Among 12 crystals of the WC type, one with a mean nearest-neighbour distance of 3.2100 Å to within 0.0400 Å is sought. Candidates are calculated one after another, using SevenNet-l3i5 in SevenNet.

The candidates and their known mean atomic mass are listed below.

```
candidate	mean atomic mass (u)
MoC	53.98
AlRh	64.95
CrC	32.00
RuMo	98.51
CoNi	58.81
TiS	39.96
GaP	50.35
ZrTe	109.41
WC	97.93
TiN	30.94
LuY	131.94
SnTe	123.16
```

For crystals of the WC type, earlier results indicate that the mean nearest-neighbour distance is mostly larger where the mean atomic mass is higher. This trend is used to select the next candidate.

1. The first calculation, for GaP, gives 2.5928 Å.
2. This is below the target, so a crystal with a higher mean atomic mass is taken next: RuMo, with a mean atomic mass of 98.51 u. It gives 2.7472 Å.
3. The result is too low. The next candidate therefore has a higher mean atomic mass: LuY, at 131.94 u, which gives 3.4771 Å.
4. Joining the two latest results by a straight line gives a mean atomic mass of roughly 119.71 u for the target. Among those left, SnTe, with 123.16 u, lies nearest. Its result is 3.2180 Å.

With this result the target of 3.2100 Å is met within the tolerance, and the search among the crystals ends here.